Finding the pressure at which CaTiO3 (cubic perovskite) reaches a target density

We want a density of 4.056 g/cm³ for CaTiO3 (cubic perovskite), within 0.006 g/cm³. The setting to change is the pressure. All runs are PET-OMAD-S calculations in UPET. Only a fixed set of settings can be used. These are 0, 1.5, 3 and 6 GPa.

We begin with 0 GPa and obtain 3.988 g/cm³. With the value too low, and knowing that pressure raises the density, we choose 1.5 GPa. This run gives 4.020 g/cm³. Fit a straight line to the last two points. It predicts the target at about 3.2 GPa. So we try 3 GPa, which gives 4.052 g/cm³. It is within the tolerance. So three runs were enough to reach the target.